### Identifying, among crystals that contain gallium, a crystal of given minimum direct gap

This search looks for a crystal with a minimum direct gap of 4.532 eV, within 0.200 eV, among 12 crystals that contain gallium. Each candidate is calculated separately with HSE06 as implemented in the unnamed code. Structural relaxation preceded the calculations and was carried out with PBE.

The following table lists the mean atomic mass, already known, for each candidate.

```
candidate   structure  mean atomic mass (u)
Sc4GaN5          C2/m                  32.0
GaInO3             Cm                  46.5
Al3GaO6            R3                  24.7
Sc2GaInO6          Cm                  37.0
Al2GaInO6          R3                  33.5
AlGaIn2P4        P3m1                  56.3
GaAlSb2           R3m                  85.1
GaCuSe2         I-42d                  72.8
AlGaIn2N4        P3m1                  47.8
GaIn4As2P3      I-4m2                  77.2
AlGaO3             Cm                  28.9
AlGaIn2S6       P-6m2                  51.9
```

Within crystals that contain gallium, earlier results associate a higher mean atomic mass mostly with a smaller minimum direct gap, which guides the choice.

The first calculation, for AlGaIn2N4, gives 1.445 eV. Since the value falls short of the target, the search moves to a lower mean atomic mass and takes Al3GaO6 (24.7 u). Its result is 6.451 eV. Joining the two latest results by a straight line gives a mean atomic mass of roughly 33.6 u for the target. Among those left, Al2GaInO6, with 33.5 u, lies nearest. Its result is 4.560 eV. The target of 4.532 eV is met by Al2GaInO6, which gives 4.560 eV.